Target gap between filled and empty levels for BN (P6_3/mmc), varying the share of B replaced by Ga

This search looks for the share of B replaced by Ga that brings the gap between filled and empty levels of BN (P6_3/mmc) to 4.37 eV, within 0.10 eV, using r2SCAN+rVV10 in the unnamed code. Calculations are available at 0, 3.12, 5.56 and 12.5 % and at no other settings.

Run one is at 0 % and gives 4.72 eV. Result too high at the extreme setting used first. Only one side is left to try, starting with 3.12 %: 4.31 eV. Close enough to 4.37 eV, and the search stops here.